# Tuning the minimum direct gap of InAs (zinc blende) by thickness of a film with (110) faces

Using the unnamed code with PBE0, runs at several values of the thickness of a film with (110) faces are made until the minimum direct gap of InAs (zinc blende) is within 0.030 eV of 1.873 eV. The structures used here come from an earlier relaxation with PBEsol. Runs are available only at the following settings: 6.5, 10.8, 15.1 and 19.4 Å.

A first run at 19.4 Å yields 1.551 eV. Since the first value, taken at one end of the available settings, was too low, the remaining candidates all lie on a single side. Next comes 15.1 Å, and it gives 1.689 eV. Going the same way a bit further, the run at 6.5 Å gives 2.102 eV. The target sits between what 6.5 Å and 15.1 Å give, so the run at 10.8 Å comes next and yields 1.891 eV. That falls within the tolerance, which completes the search in four runs.